**Finding a crystal with a given band gap among crystals of two elements**

The search covers 15 crystals of two elements, with the goal of a band gap of 1.90 eV within 0.20 eV. One candidate at a time is calculated with rev-vdW-DF2, run in Quantum ESPRESSO. For each candidate, the mean nearest-neighbour distance has been computed before. The following table lists these values.

| candidate | mean nearest-neighbour distance (Å) |
|---|---|
| BeS (NiAs type) | 2.3110 |
| PdS2 (Pbca) | 2.1886 |
| BrF3 (Cmc2_1) | 1.8854 |
| CO2 (Pnma) | 1.1723 |
| SiP (R3m) | 2.2798 |
| YCl (R-3m) | 2.7641 |
| HgS (P3_121) | 2.6776 |
| GaS (R-3m) | 2.3525 |
| GeSe (P3m1) | 2.5858 |
| PCl2 (P-1) | 2.0906 |
| BN (R3m) | 1.4502 |
| HBr (rock salt) | 2.4275 |
| ZnO (P4_2/mnm) | 1.9504 |
| CoTe2 (CdI2 type) | 2.5595 |
| AsS (rock salt) | 2.6774 |

Earlier results for crystals of two elements show that those with a larger mean nearest-neighbour distance mostly have a smaller band gap. This trend guides the choice of the next candidate.

The first candidate is HgS, and its band gap comes out as 0.00 eV. The result lies below the target, so the next choice is PdS2, with a smaller mean nearest-neighbour distance of 2.1886 Å. This gives 0.00 eV. To raise the value toward the target, we move to a smaller mean nearest-neighbour distance with BrF3, whose mean nearest-neighbour distance is 1.8854 Å. Its result is 1.99 eV. This is the crystal the search was looking for, so no further candidates need to be checked.